## Searching among crystals that contain nitrogen for a wanted density of states near the Fermi level

Among 12 crystals that contain nitrogen, I searched for the one whose density of states near the Fermi level is 0.26 states/eV per atom, with a tolerance of 0.01 states/eV per atom. I calculated the density of states near the Fermi level for each candidate in turn using PBE in CP2K.

I started from earlier calculations of the volume per atom, which I collected for all candidates in this table:

| candidate | volume per atom (Å³) |
|---|---|
| Nb3CN2 (R32) | 11.119 |
| Hf5CN4 (I4/m) | 11.691 |
| ZrTiN2 (Pmmn) | 10.870 |
| Ga4As3N (P3m1) | 20.850 |
| Zr4Mo2BN (P-3m1) | 16.448 |
| Ti4C3N (Pm-3m) | 10.027 |
| ZrHf2C2N (P3m1) | 12.434 |
| Zr2HfCN2 (Immm) | 12.359 |
| Ga3AsPN (P3m1) | 18.769 |
| Al2AsN (P3m1) | 16.405 |
| WMoN2 (P6_3/mmc) | 10.118 |
| Al2AsN (Pmn2_1) | 15.741 |

For crystals that contain nitrogen, earlier results suggest that the density of states near the Fermi level is mostly lower when the volume per atom is larger. I used this rule to pick candidates.

The first candidate I calculated was Al2AsN (Pmn2_1), and its density of states near the Fermi level came out as 0.08 states/eV per atom. To bring the result up, I went to ZrHf2C2N, which has a smaller volume per atom (12.434 Å³). Its result was 0.16 states/eV per atom. Since the result was below the target, I moved to a smaller volume per atom and tried ZrTiN2 (10.870 Å³), which gave 0.34 states/eV per atom. Using the last two results for a linear estimate, I expected the target at a volume per atom of about 11.565 Å³. Among the remaining crystals, Hf5CN4 with 11.691 Å³ was the nearest, and its result was 0.28 states/eV per atom. The straight line through the two most recent results meets the target at a volume per atom of about 11.965 Å³. The nearest candidate still left was Zr2HfCN2 (12.359 Å³), which gave 0.26 states/eV per atom. So the answer is Zr2HfCN2, with 0.26 states/eV per atom. This took five runs.